The goal is the pressure that brings the lattice parameter c of Ga2CdS4 (I-4) to 10.09 Å, within 0.01 Å. We calculate with PBEsol in Quantum ESPRESSO. The data set contains runs at 0, 1.5, 3 and 6 GPa only.

At 0 GPa, the first calculation yields 10.18 Å. The value so far is too high. Since pressure usually shortens the lattice parameters, the search moves to 1.5 GPa, which gives 10.09 Å. This value falls within the tolerance of the target, so the search ends here after two runs.